**A target maximum zone-centre phonon frequency without LO shift among crystals that contain scandium**

A maximum zone-centre phonon frequency without LO shift of 720.70 cm⁻¹, within 20.00 cm⁻¹, is the target for a search among 12 crystals that contain scandium. Each candidate is calculated in turn with MACE-MPA-0 in MACE 0.3.16. For each candidate, the volume per atom has been obtained in earlier calculations. The values are as follows.

```
candidate            volume per atom (Å³)
Li2Sc2SiGe3O12 (P1)                 12.30
ScGaCu2O4 (P-3m1)                   12.42
CaSc2SnO6 (R3)                      12.86
ScTaO4 (I-4m2)                      13.51
ScPb2AsO6 (P4/mmm)                  13.08
Sc2TaNbO8 (P2)                      12.02
Sc2CdO4 (spinel)                    13.30
Sc2PbB2Se7 (R32)                    34.64
ScAl2Sb3 (P-6m2)                    24.15
ScGeSbSe4 (I-4m2)                   25.25
ScAlO3 (R-3c)                        9.65
ScVSi4 (F222)                       14.24
```

Among crystals that contain scandium, a larger volume per atom has mostly gone with a lower maximum zone-centre phonon frequency without LO shift in earlier results. The choice of candidate is guided by this.

A value of 601.35 cm⁻¹ is calculated for the first candidate, Sc2CdO4. As the last value lies below the target, ScAlO3, with a smaller volume per atom of 9.65 Å³, follows. It yields 731.48 cm⁻¹. This result is close enough to 720.70 cm⁻¹, and the crystal is taken as the one sought. In total, two runs were made.